The task is to find the pressure that brings the minimum direct gap of MgCdSn2O6 (R3) to 1.86 eV, within 0.02 eV. Each run is a calculation with PBE in VASP. Calculations are available only at the following settings: 0, 3, 6 and 9 GPa.

The first run, at 0 GPa, gives 1.70 eV. The value from the first run is too low. That run used the outermost setting, so nothing lies further in that direction. We therefore turn to 3 GPa, and obtain 1.80 eV. A linear estimate from the last two results points to about 4.8 GPa. We take the closest setting, 6 GPa, and obtain 1.90 eV. The settings 3 GPa and 6 GPa are neighbours, and the target of 1.86 eV lies between their results. Neither result is within the tolerance. The closest is 6 GPa, with 1.90 eV. A straight line between the two results reaches the target at about 4.8 GPa.

For reference, the runs are listed below in the order in which they were made.

```
pressure (GPa)  minimum direct gap (eV)
0                                  1.70
3                                  1.80
6                                  1.90
```